## The isotopically pure lattice thermal conductivity at 300 K of crystals of three elements: a targeted search

Among 11 crystals of three elements, we seek one whose isotopically pure lattice thermal conductivity at 300 K equals 4.78 W/(m K) within 1.00 W/(m K). The isotopically pure lattice thermal conductivity at 300 K is computed with PET-OMat-S in UPET, for a single candidate per run.

Before the search, the mean atomic mass of each candidate is available. The values are these:

| candidate | structure | mean atomic mass (u) |
|---|---|---|
| ZrHf3O8 | P2/m | 63 |
| CdHg2S3 | Imm2 | 102 |
| FeSeS | P2_12_12 | 56 |
| Al5InAs6 | P3m1 | 58 |
| GaAl3N4 | P-43m | 26 |
| Ag2SnTe3 | Cmc2_1 | 120 |
| YPtSb | half-Heusler | 135 |
| Al3Sb2P | I-4m2 | 59 |
| ScAlN2 | R-3m | 25 |
| SiGe3O8 | Pmmm | 31 |
| HfSnO4 | P2_1/c | 60 |

Previous results for crystals of three elements suggest a rule we can use here: a higher mean atomic mass mostly comes with a lower isotopically pure lattice thermal conductivity at 300 K. We pick candidates accordingly. Run 1: GaAl3N4, which gives 109.19 W/(m K). The value exceeds the target. A candidate with a higher mean atomic mass is YPtSb (135 u), and its result is 4.40 W/(m K). This crystal is therefore the one we were looking for, and the search ends after two runs.